Dependence of the band gap of MgGeN2 (R3m) on biaxial strain in the (0001) plane

The aim is to find the biaxial strain in the (0001) plane at which the band gap of MgGeN2 (R3m) reaches 0.509 eV, within 0.020 eV. This is determined by calculations with r2SCAN+rVV10 in VASP. The crystal structures were relaxed beforehand with PBEsol, a different method from the one used for these values. No settings other than -1.5, -0.75, 0, +0.75 and +1.5 % are accessible to calculation.

The search begins at 0 %, where the result is 0.595 eV. The result exceeds the target, but one run does not indicate the direction of change. A second run at +1.5 % gives 0.428 eV. Drawing a straight line through the two latest results gives about +0.77 % for the target. The run is made at +0.75 %, the nearest available setting, and yields 0.512 eV. This satisfies the tolerance. In total the search comprised three runs.

In order of execution, the runs were as follows.

```
strain (%)  band gap (eV)
0                   0.595
1.5                 0.428
0.75                0.512
```